There are 12 candidates, all crystals with the cubic perovskite structure. The goal is a volume per atom of 31.3 Å³, with a tolerance of 0.8 Å³. Calculations use LDA in VASP, one crystal at a time. For every candidate, the mean atomic mass is already known:

| candidate | mean atomic mass (u) |
|---|---|
| SrIrO3 | 65.6 |
| SrIrTe3 | 132.5 |
| SrTiO3 | 36.7 |
| FePbO3 | 62.2 |
| NaMgF3 | 20.9 |
| SrIrS3 | 75.2 |
| TlSnCl3 | 85.9 |
| LiLaO3 | 38.8 |
| CsGeBr3 | 89.1 |
| SrIrSe3 | 103.4 |
| KMnF3 | 30.2 |
| RbCaH3 | 25.7 |

The choice is guided by earlier results for crystals with the cubic perovskite structure. There, a higher mean atomic mass usually means a larger volume per atom.

The first candidate is NaMgF3. Its volume per atom comes out at 11.1 Å³. The value lies below the target. A candidate with a higher mean atomic mass is needed. CsGeBr3, at 89.1 u, gives 31.1 Å³. This is the crystal sought. The search ends.